The goal is the share of Si replaced by Ti that brings the lattice parameter a of SiO2 (rutile) to 4.231 Å, with a tolerance of 0.020 Å. The runs use PBE in VASP 6.6.1. The available runs cover 0, 25, 50, 75 and 100 % and no other settings.

We start at 25 % and obtain 4.341 Å. The value lies above the target. A single run gives no direction, so we try 0 % next and obtain 4.234 Å. This lies within the tolerance of the target, so the search ends here.